**Biaxial strain in the (0001) plane as a handle on the density of Al2AsP (P3m1)**

What we want is the biaxial strain in the (0001) plane at which Al2AsP (P3m1) has a density of 3.097 g/cm³, give or take 0.008 g/cm³. To find it, we run r2SCAN+D3(BJ) calculations in GPAW. Here the choice is fixed in advance: a run is possible at 0, +1.2, +2.4 and +3.6 % and at no other setting.

Our first run is at +2.4 %, and it returns 2.980 g/cm³. Here is the reasoning. The value is too low, and stretching a crystal usually lowers its density. Following that, we pick 0 % and get 3.092 g/cm³. Close enough to 3.097 g/cm³, and the search ends after two runs.